How the share of N replaced by C sets the lattice parameter a of ZrHf4N5 (Immm)

Our aim is a lattice parameter a of 3.202 Å for ZrHf4N5 (Immm), within 0.004 Å, by choosing the share of N replaced by C. We find the right setting through rev-vdW-DF2 calculations done with CP2K. Calculations can be run only at the settings 0, 20, 80 and 100 %.

We begin at 100 %, which gives 3.286 Å. Too high at the first, end-of-range setting. That leaves settings on one side only. The next, 80 %, gives 3.272 Å.

We moved in the right direction but did not go far enough. The next run is at 20 %, further on, and gives 3.224 Å. The last step went the right way but not far enough, so we go further, to 0 %. This gives 3.201 Å. The run at 0 % gives 3.201 Å, close enough to 3.202 Å, and the search ends after four runs.